Matching the lattice parameter c of Sn2SeS (Amm2) to a target by changing the pressure

At which pressure does the lattice parameter c of Sn2SeS (Amm2) reach 11.830 Å, within 0.020 Å? We answer this with rVV10 calculations in the unnamed plane-wave code. The available settings are 0, 0.5, 1 and 2 GPa. No other settings can be run.

We start at 0 GPa. The result is 11.865 Å. The value so far is too high. Since pressure usually shortens the lattice parameters, the next setting is 1 GPa. It gives 11.698 Å. Next is 0.5 GPa, which lies between 0 GPa and 1 GPa, where the target is bracketed. It gives 11.776 Å. The results for 0 GPa and 0.5 GPa lie on either side of 11.830 Å. The two settings are neighbours, and both results miss the tolerance. 0 GPa is the closest, with 11.865 Å. A straight line between the results reaches the target at roughly 0.20 GPa.

All runs described above are listed here in order.

\begin{tabular}{lr}
\hline
pressure (GPa) & c (Å) \\
\hline
0 & 11.865 \\
1 & 11.698 \\
0.5 & 11.776 \\
\hline
\end{tabular}